Among 13 films that contain indium, we look for a crystal whose surface energy equals 0.36 J/m² within 0.02 J/m². Each candidate is calculated in turn with PBE in the unnamed code. Earlier calculations provide the mean nearest-neighbour distance for every candidate, as the following table shows.

```
candidate	crystal structure	film	mean nearest-neighbour distance (Å)
GaInSb2(11-20)	R3m	11.4 Å	2.7268
Ga2InAu2(0001)	P6_3/mmc	6.6 Å	2.6336
GaIn5As6(010)	Cm	19.5 Å	2.5983
In5As4N(11-20)	R3m	4.2 Å	2.4645
Ga4InSb5(11-20)	R3m	6.7 Å	2.7024
In3Sb2As(010)	Imm2	20.7 Å	2.7456
In5AsP4(11-20)	R3m	4.2 Å	2.5259
ScInO3(11-20)	R3c	5.5 Å	2.0429
In5AsN4(100)	Imm2	3.7 Å	2.1403
InCuO2(11-20)	R-3m	5.0 Å	1.9020
AlInBiAs(11-20)	R3m	11.2 Å	2.5933
Ga2InAs3(100)	Imm2	10.2 Å	2.5073
Ga3InP4(11-20)	P3m1	4.0 Å	2.3356
```

Earlier results for films that contain indium show that those with a larger mean nearest-neighbour distance mostly have a lower surface energy, and this trend guides the choice among the candidates.

Starting with AlInBiAs(11-20), we find a surface energy of 0.40 J/m². Since the result is too high, the next candidate has a larger mean nearest-neighbour distance. For Ga2InAu2(0001) (2.6336 Å), we obtain 0.59 J/m². Contrary to the rule of thumb, Ga2InAu2(0001) lands further from the target, which shows that mean nearest-neighbour distance is not all that counts. The search goes on. Being above the target, this points to a crystal with a larger mean nearest-neighbour distance, and In3Sb2As(010), at 2.7456 Å, yields 0.35 J/m². With this result, the search finds the crystal that matches the target of 0.36 J/m².